**Tuning the mean nearest-neighbour distance of CoF2 (rutile) by varying the biaxial strain in the (001) plane**

The task is to find the biaxial strain in the (001) plane at which CoF2 (rutile) has a mean nearest-neighbour distance of 2.02 Å, within 0.01 Å. The calculations are carried out with r2SCAN+rVV10 in the unnamed plane-wave code. Calculations can only be run at the following settings: -1.6, -0.8, 0, +0.8 and +1.6 %.

Starting at 0 %, we obtain 1.99 Å. Our value is too low. It is known that stretching a crystal usually moves its atoms apart, so the search continues with +1.6 %. This gives 2.02 Å. That is within the tolerance, so the search finishes after two runs.